Target density of states near the Fermi level of Ta2C (CdI2 type) and the thickness of a film with (10-10) faces that yields it

The aim is to find the thickness of a film with (10-10) faces that brings the density of states near the Fermi level of Ta2C (CdI2 type) to 0.778 states/eV per atom, within 0.010 states/eV per atom. We answer this with PBE in SIESTA. We relax all crystal structures with PBEsol before these calculations. The available settings are limited to 8, 10.7, 13.4 and 16.1 Å.

A first run at 16.1 Å gives a value of 0.554 states/eV per atom. Because the first run already sits at the end of the available range and its result is too low, the search continues on the one remaining side with 10.7 Å, which yields 0.624 states/eV per atom. A further step in the same direction, to 8 Å, gives 0.781 states/eV per atom. This lies within the tolerance of the target, and the search ends here.

The following table collects every run from this section, in the order of execution.

```
thickness (Å)	DOS within 0.2 eV of the Fermi level (states/eV per atom)
16.1	0.554
10.7	0.624
8	0.781
```